In this exercise we ask at which biaxial strain in the (0001) plane the minimum optical phonon frequency of MgZnO2 (P3m1) reaches 144.7 cm⁻¹, within 0.8 cm⁻¹. We answer it with PBE calculations in VASP 6.6.1. Only the settings 0, +1.2, +2.4 and +3.6 % are open to us, so we work with these.

Our first try is at +1.2 %, and it comes out at 136.0 cm⁻¹.
Since the result is too low and one point says nothing about the trend, we also try 0 %. This gives 129.7 cm⁻¹.
A linear estimate from the last two runs puts the target at roughly +2.9 %. The nearest setting we can use is +2.4 %, which gives 139.7 cm⁻¹.
The last two runs define a straight line that meets the target at around +3.6 %. At +3.6 %, the closest setting, we get 145.2 cm⁻¹.
That is close enough to the target of 144.7 cm⁻¹, and we can stop.